Target: a band gap of 0.23 eV for YSc2GaN4 (C2/m), within 0.01 eV. The setting varied is strain along [001] under uniaxial stress, and the band gap is calculated with PBE using VASP. The crystal structures had been relaxed with PBEsol before these calculations. Only the following settings can be checked: -3.6, -2.4, -1.2 and 0 %.

Starting at 0 % yields 0.47 eV.

Too high at the extreme setting means every candidate left lies on one side of it. The next run uses -2.4 % and returns 0.32 eV.

From the last two points, a linear estimate places the target at about -3.8 %. The run at -3.6 %, the closest setting, returns 0.23 eV.

That is within tolerance of the target, so the search stops here.